# A worked example: the density of ZrCu (CsCl type) as a function of the share of Zr replaced by Zn

The task: find the share of Zr replaced by Zn at which ZrCu (CsCl type) has a density of 8.28 g/cm³, give or take 0.05 g/cm³. Calculations with SevenNet-0, run in SevenNet 0.13.0, will answer it. For this question, the allowed settings are 0, 33.3, 66.7 and 100 %. A run at any other setting is not possible.

Our first try is at 33.3 %, and it gives 7.60 g/cm³. Too low so far. One run is not enough to tell the direction, so the next calculation is at 100 %, giving 8.25 g/cm³. We are now within the tolerance, which ends the search after two runs.